**Search over pressure for a chosen volume per atom in PtMo3 (Pm-3n)**

The question is which pressure gives PtMo3 (Pm-3n) a volume per atom of 14.286 Å³, within 0.060 Å³. It is answered by calculations with PET-MAD-S 1.6, carried out in UPET. Calculations are available only at the following settings: 0, 5, 10 and 20 GPa.

The search begins at 10 GPa, which gives 14.841 Å³.
It is known that pressure lowers the volume per atom. With the current value too high, the next run therefore uses 20 GPa and returns 14.322 Å³.
This meets the target: at 20 GPa the value is 14.322 Å³.